### Tuning the mean nearest-neighbour distance of Zr2CN (P4/mmm) by biaxial strain in the (100) plane

We seek the biaxial strain in the (100) plane that brings the mean nearest-neighbour distance of Zr2CN (P4/mmm) to 2.3223 Å. The tolerance is 0.0030 Å. Calculations use PBEsol in the unnamed code. Calculations are available only at -1.5, 0, +1.5 and +3 %.

The search begins at 0 %, with a result of 2.3054 Å. The value so far is too low. Since stretching a crystal usually moves its atoms apart, the next run uses +1.5 %. It gives 2.3137 Å.

A linear estimate from the last two runs gives about +3.1 %. We run at +3 %, the closest setting, and obtain 2.3229 Å. The target is reached within the tolerance. In total, three runs were made.